# Dependence of the density of BaCu (P6_3/mmc) on biaxial strain in the (11-20) plane

A series of PBE calculations with GPAW was used to identify the biaxial strain in the (11-20) plane at which the density of BaCu (P6_3/mmc) comes to 4.419 g/cm³, within 0.010 g/cm³. Calculations are available only at the following settings: 0, +1.2, +2.4 and +3.6 %.

The first setting, +1.2 %, gives a value of 4.499 g/cm³.

Because stretching a crystal usually lowers its density, a value that is too high indicates on which side the target lies. The next run was therefore made at +2.4 % and yielded 4.415 g/cm³. With the target of 4.419 g/cm³ reproduced within the tolerance, the search is complete.